Using LAK in VASP 6.6.1, I searched for the biaxial strain in the (0001) plane at which ScAu2BiO4 (P-3m1) has a band gap of 1.584 eV, with a tolerance of 0.009 eV. All structures had first been relaxed with r2SCAN, and these relaxed structures were then used for the calculations. The calculations were limited to the settings -1.5, -0.75, 0, +0.75 and +1.5 %. Any answer therefore refers to one of these values rather than to a point in between.

At 0 %, the first calculation gives 1.690 eV.

This is too high, and one run does not show which way to go, so a second run was made at +1.5 %. It gives 1.586 eV. This lies close enough to the target of 1.584 eV, and the search was therefore stopped after two runs.